Finding the biaxial strain in the (001) plane at which LaAlO3 (cubic perovskite) reaches a wanted volume per atom

We look for the biaxial strain in the (001) plane at which LaAlO3 (cubic perovskite) has a volume per atom of 11.173 Å³ (to within 0.020 Å³), using BLYP+D4 in the unnamed plane-wave code. Runs can be performed at 0, +0.75, +1.5 and +2.25 %, but not at any intermediate setting.

Our first run is at +2.25 % and gives 11.274 Å³. Given that stretching a crystal usually gives it more volume, we step from a result that is too high to +1.5 %. There we find 11.168 Å³. This matches the target of 11.173 Å³ within the tolerance, so the search ends.